Here's a search for the share of Ta replaced by Nb at which SrTaO3 (cubic perovskite) has a density of 7.99 g/cm³ (tolerance 0.10 g/cm³). All runs are r2SCAN, done in the unnamed code. The calculations can only be done at 0, 33.3, 66.7 and 100 %. Any answer has to come from that set.

The first setting tried is 100 %, which gives 5.77 g/cm³. Since the first run used an extreme setting and its value was too low, the search can only move one way from there. The next run, with 66.7 %, gave 6.51 g/cm³. From the last two runs, a linear estimate gives about 0 %. The next run is at 0 %, the closest setting available, and it gives 8.02 g/cm³. Good enough, as it's inside the tolerance, and the search ends there.